Among 13 point defects in crystals that contain aluminium, I looked for one with a gap between filled and empty levels of 4.26 eV, within 0.20 eV. I calculated the gap between filled and empty levels with HSE06 in the unnamed plane-wave code, one candidate at a time.

For reference, this table shows the distance to the site's neighbours of each candidate from earlier calculations.

```
candidate   crystal structure                      defect  mean distance to neighbours (Å)
TiAl2O5                  Cmcm  Se-doped, cell of 48 atoms                             2.35
AlAgS2                   P3m1                    5.56% Ge                             2.50
Al4SeC2S                  I-4  Cl-doped, cell of 64 atoms                             2.56
AlBiO3                    R3c  In-doped, cell of 40 atoms                             2.11
ZnAlPS                    R3m  Ga-doped, cell of 64 atoms                             2.39
Al6Ge5                   R-3c  As-doped, cell of 66 atoms                             2.65
Sr3Al2O6               I4/mmm   S-doped, cell of 44 atoms                             2.22
BaAl2O4                P6_322                    8.33% Pb                             2.11
Al2Ru                    Fddd  In-doped, cell of 48 atoms                             2.71
AlCuSe2                 I-42d                      10% Ag                             2.62
Al2CuAgTe4                I-4  Bi-doped, cell of 32 atoms                             2.74
Al2O3                    C2/m   P-doped, cell of 60 atoms                             2.32
NbAlO4                   C2/m                      25% Ga                             1.97
```

Among point defects in crystals that contain aluminium, the earlier calculations mostly pair a larger distance to the site's neighbours with a smaller gap between filled and empty levels. I applied this rule only to point defects in crystals that contain aluminium when choosing the next candidate.

1. The search began with Ga-doped ZnAlPS, which gave a gap between filled and empty levels of 0.00 eV.
2. The result was below the target, so the next run was NbAlO4 with 25% Ga, with its smaller distance to the site's neighbours of 1.97 Å. It gave 5.21 eV.
3. Too high. I picked In-doped AlBiO3 next, with a larger distance to the site's neighbours of 2.11 Å, and obtained 4.14 eV.

That matches the target of 4.26 eV within the tolerance, which makes this crystal the one sought. The search took three runs.